Among 13 crystals that contain silicon, one with a minimum direct gap of 3.190 eV, within 0.200 eV, is sought. Calculations use revPBE in Quantum ESPRESSO, one candidate per run. Crystal structures were relaxed beforehand with PBEsol. Mean atomic mass is already known for each candidate:

```
candidate  structure  mean atomic mass (u)
Si3N4          I-43d                 20.04
TiSiO4        P6_3mc                 23.32
SiGeO4          Cmmm                 27.45
SiO2          P6_522                 20.03
Si3Ge            R3m                 39.22
TiSi3O8         P3m1                 21.68
HfSi2O6           C2                 36.74
TiSiO4          Cmmm                 23.32
Si3Sn           Imm2                 50.74
SiGe7           P3m1                 67.06
HfSiC2          P3m1                 57.65
ZrSiC2          P3m1                 35.83
Si7Ge2Sn         R3m                 46.06
```

Among crystals that contain silicon, a higher mean atomic mass has mostly gone with a smaller minimum direct gap in earlier results. The search uses this to choose candidates.

The search starts with SiO2: minimum direct gap is 5.995 eV. Si3Ge follows, chosen for its higher mean atomic mass of 39.22 u. Result: 1.188 eV. A straight-line estimate gives a mean atomic mass of about 31.23 u. Of the remaining candidates, SiGeO4 at 27.45 u is nearest. Result: 3.207 eV. This is close enough to 3.190 eV. The crystal sought has been found after three runs.